The pressure required for the mean nearest-neighbour distance of ZrTaNb2N4 (R-3m) to reach 2.1960 Å, within a tolerance of 0.0010 Å, is located by a series of PET-OMat-S runs in UPET 0.3.1. Runs could be performed at 0, 4, 8 and 12 GPa only.

The search is started at 8 GPa, where 2.2040 Å is obtained.

Because pressure usually brings the atoms closer together and the current value was too high, 12 GPa was chosen for the next run, giving 2.1957 Å.

The tolerance is therefore satisfied, and the search was completed after two runs.

Interpolation between the runs places a value of exactly 2.1960 Å at about 11.86 GPa.